The task: among 12 crystals of space group P3m1 that contain nitrogen, find one with a minimum direct gap of 4.49 eV, within 0.10 eV. Each candidate is calculated in turn with G0W0@PBE in VASP 6.6.1. Before these calculations, the crystal structures had been relaxed with another method, PBE.

Each candidate comes with a known mean atomic mass:

```
candidate,mean atomic mass (u)
Al3InN4,31.5
ScAlN2,25.0
GaBPN,31.4
AlGa2N3,34.7
ScAl3N4,22.7
Ga3AlN4,36.5
YAl2BN4,26.2
GaAl3N4,25.8
Sc2GaInN4,41.3
Al2BN3,17.8
YAlN2,36.0
Y3GaN4,49.1
```

For crystals of space group P3m1 that contain nitrogen, earlier results help. When the mean atomic mass is higher, the minimum direct gap is mostly smaller. The choice follows this trend. We start with Y3GaN4. The result is 1.86 eV. The value is below the target. Next is Al3InN4, with a lower mean atomic mass of 31.5 u. It gives 2.40 eV. This falls short. A lower mean atomic mass should help, so Al2BN3 is tried. Its mean atomic mass is 17.8 u, its result 5.51 eV. Next comes a linear estimate: a mean atomic mass of about 22.3 u. That points to ScAl3N4, whose mean atomic mass is 22.7 u. It gives 4.43 eV. The result matches 4.49 eV within the tolerance. The search among the crystals stops here.